Which of 10 crystals that contain gold has a formation energy of -0.8874 eV/atom, within 0.0500 eV/atom? To find out, the formation energy was calculated for one candidate after another with HSE06 in VASP 6.6.1.

Values of the mean nearest-neighbour distance from earlier calculations are available for all the candidates and are listed in the table.

```
candidate           mean nearest-neighbour distance (Å)
Ga2Au2TeS3 (C2)                                    2.37
ScAuSe2 (R-3m)                                     2.48
CaAu2SiS4 (I222)                                   2.27
InAuS2 (R-3m)                                      2.37
AlCd2AuTe4 (I-42m)                                 2.70
Au3Sn (Fm-3m)                                      2.92
InCd2AuSe4 (I-42m)                                 2.62
Au2HgSiSe4 (I-42m)                                 2.43
ScAuS2 (R-3m)                                      2.36
AuSn (CsCl type)                                   3.05
```

Earlier results for crystals that contain gold show that those with a larger mean nearest-neighbour distance mostly have a higher formation energy, and this was used to guide the choice of candidates.

For the first candidate, InAuS2, the formation energy is -0.4805 eV/atom. As this is too high, a crystal with a smaller mean nearest-neighbour distance was needed, and CaAu2SiS4, at 2.27 Å, gives -0.8524 eV/atom. This is close enough to -0.8874 eV/atom to meet the tolerance, so this crystal is the one that was wanted.